### Search among crystals that contain zinc for a target minimum direct gap

Question: which of 14 crystals that contain zinc has a minimum direct gap of 0.6 eV, within 0.1 eV? The minimum direct gap is calculated with PBEsol in Quantum ESPRESSO, one candidate at a time.

Known mean nearest-neighbour distance, taken from earlier calculations, per candidate:

```
candidate      structure  mean nearest-neighbour distance (Å)
BaZnAsF           P4/nmm                               2.5943
Zn3BeO4            I-42m                               1.7779
Na2MgZnAs2         P-4m2                               2.7504
Zn3CdTe4           P-43m                               2.6603
Zn4AlInO7       P6_3/mmc                               1.9525
Mg3Zn2CdTe6         P3m1                               2.7111
Ca2ZnN2           I4/mmm                               2.0406
ZnCdPbSe3           P3m1                               2.5950
LiZnPS4              I-4                               2.1432
ZnS          zinc blende                               2.3170
Sc2ZnO4           spinel                               2.0394
MgZn3S4             P3m1                               2.3303
MgZnO2          I4_1/amd                               2.1016
ZnBeS2             I-42d                               2.1563
```

For crystals that contain zinc, earlier results indicate that the minimum direct gap is mostly smaller where the mean nearest-neighbour distance is larger. The search uses this to decide which candidate to try. Starting with Zn3CdTe4 gives a minimum direct gap of 1.0 eV. That is too high. So the next candidate has a larger mean nearest-neighbour distance: Na2MgZnAs2, with 2.7504 Å. It gives 0.5 eV. This is the crystal searched for. The search ends.